This search fixes the biaxial strain in the (001) plane for which TiMoN (I4_1md) reaches a volume per atom of 12.401 Å³, give or take 0.020 Å³. Calculations: SevenNet-l3i5, SevenNet. The only settings we can calculate are -1.6, -0.8, 0, +0.8 and +1.6 %.

We begin with 0 %, which yields 12.242 Å³. The value so far is too low. Since stretching a crystal usually gives it more volume, the next run moves to +1.6 %, which gives 12.440 Å³.

We narrow in between 0 % and +1.6 % with a run at +0.8 %, which yields 12.344 Å³. Between the neighbouring settings +0.8 % and +1.6 %, the result passes 12.401 Å³, but neither run lands within the tolerance. The closest setting is +1.6 % with 12.440 Å³. A linear estimate places the target at roughly +1.28 %.